Among 16 crystals that contain silicon, which one comes to a minimum direct gap of 6.06 eV, within 0.20 eV? To find out, PBE calculations are run in Quantum ESPRESSO 7.5, one crystal at a time.

The mean nearest-neighbour distance of each candidate is known from earlier calculations:

| candidate | structure | mean nearest-neighbour distance (Å) |
|---|---|---|
| SiO2 | P3_121 | 1.626 |
| TiSi4C5 | I-4m2 | 1.913 |
| TiSiO4 | P2 | 1.683 |
| SiC3 | R3m | 1.648 |
| Si3GeO8 | P-4 | 1.639 |
| Sr2ZrSi2O8 | P4bm | 1.819 |
| Zn2SiGeN4 | Pc | 1.860 |
| MgSiO3 | P2_1/c | 1.709 |
| ZrSiO4 | P2/c | 1.823 |
| CaSiGe2S5 | Cm | 2.387 |
| Bi2SiO5 | Cmc2_1 | 1.916 |
| MgSiSb2 | Pna2_1 | 2.654 |
| CrAg6SiO8 | R3 | 1.857 |
| ZrSiC2 | R3m | 1.982 |
| FeSi | P2_13 | 2.272 |
| SiCO4 | I-4 | 1.432 |

Among crystals that contain silicon, a larger mean nearest-neighbour distance has mostly gone with a smaller minimum direct gap in earlier results. The search uses this to pick candidates. We start with SiC3. Its minimum direct gap comes out as 3.10 eV. Since the value lies below the target, we take SiCO4, whose mean nearest-neighbour distance is smaller at 1.432 Å. Its result is 7.24 eV. A straight line through the last two results puts the target at a mean nearest-neighbour distance of about 1.494 Å. Of the crystals left, SiO2 comes nearest, at 1.626 Å, and gives 6.00 eV. That matches the target 6.06 eV within the tolerance, and the search ends after three runs.